## Finding the thickness of a film with (110) faces at which ZnS (zinc blende) reaches a target band gap

The band gap of ZnS (zinc blende) depends on the thickness of a film with (110) faces. Using PBEsol in VASP, we search for the setting that brings it to 2.479 eV, within 0.030 eV. Each run must use one of the following settings: 3.8, 7.6, 11.4 and 15.1 Å.

The first run, at 11.4 Å, gives 2.356 eV.

This is too low. Since a single run does not show in which direction to proceed, a second run is made at 7.6 Å. It gives 2.477 eV.

This agrees with the target of 2.479 eV within the tolerance, which concludes the search after two runs.